The target is a mean nearest-neighbour distance of 4.0503 Å (within 0.0020 Å) for Cs3Sb (Fm-3m). Calculations with PBE in CP2K locate the required strain along [110] under uniaxial stress. Runs are available at -3, -2, -1 and 0 % and at no intermediate values.

Initially, at -1 %, the value is 4.0613 Å. The value so far is too high. Since stretching a crystal usually moves its atoms apart, the next run uses -3 % and gives 4.0373 Å.

From a straight line through the two latest results, the target lies near -1.9 %. We use -2 %, the closest setting, and obtain 4.0490 Å. This value is within the tolerance, and the search stops here after three runs.